Here the question is which of 16 films with (110) faces reaches an electron affinity of 2.113 eV, within 0.100 eV. The candidates are calculated with PBEsol+D3(BJ) in GPAW 26.7.0, one at a time. These calculations start from structures that had been relaxed with PBEsol, not with the method used for the values themselves.

The table below lists the band gap of each candidate, taken from earlier calculations.

```
candidate,crystal structure,film,band gap (eV)
BeTe(110),–,"12 Å, Te at the surface",3.36
InAs(110),zinc blende,6.5 Å,0.39
GaN(110),zinc blende,11.1 Å,1.65
CaGeN2(110),I-42d,5.7 Å,1.77
Be3Te2Se(110),–,"12 Å, Se at the surface",2.68
Be3Te2O(110),–,"12 Å, O at the surface",0.68
AlAgS2(110),I-42d,9.9 Å,2.00
SnSeS(110),–,"8 Å, S at the surface",0.67
LiZnP(110),–,"8 Å, Li at the surface",1.28
AlN(110),zinc blende,9.3 Å,2.64
MgS(110),rock salt,20.1 Å,1.77
Na2HF(110),P4/mmm,9.4 Å,3.68
SiO2(110),C222_1,13.1 Å,1.70
Cd2As2O7(110),C2/m,16.4 Å,1.78
Cd2As2SeO6(110),–,"11 Å, Se at the surface",1.59
MgSiAs2(110),I-42d,6.3 Å,0.37
```

In earlier results for films with (110) faces, the band gap and the electron affinity have mostly moved in opposite directions, so that a larger band gap usually means a smaller electron affinity. We follow this pattern when choosing the next candidate.

The search starts with LiZnP(110), which gives 2.773 eV.

Too high. Cd2As2O7(110), with a larger band gap of 1.78 eV, comes next. It yields 5.324 eV.

The result for Cd2As2O7(110) moved away from the target, against the rule of thumb. So the band gap is not all that counts. The search continues. Being too high, the last result points to a larger band gap. Na2HF(110), with 3.68 eV, is calculated next and gives 0.689 eV.

Joining the last two results with a straight line points to a band gap near 3.10 eV. The closest remaining candidate is BeTe(110), at 3.36 eV, which yields 2.087 eV.

That is close enough to 2.113 eV, and the search ends with this crystal.